# The pressure of Ag (fcc) as a function of the biaxial strain in the plane normal to [111]

The question is at which biaxial strain in the plane normal to [111] the pressure of Ag (fcc) reaches -2.3 GPa, within 0.1 GPa. Calculations with r2SCAN in the unnamed plane-wave code provide the answer. Calculations are available only at +0.42, +0.83, +1.25, +2.08 and +2.5 %, so the search is confined to these settings.

At +0.42 %, the initial run yields -0.5 GPa.

Because stretching a crystal lowers the pressure in it, a result that is too high points to the side of the range where +0.83 % lies, and the run at that setting gave -0.9 GPa.

The straight line connecting the two latest results crosses the target at about +2.26 %, and the nearest available choice, +2.08 %, gives -2.0 GPa.

A linear estimate based on the two most recent runs places the target near +2.42 %, so the next calculation is made at +2.5 %, the closest available setting. It yields -2.3 GPa.

That result falls within the tolerance, which brought the search to an end.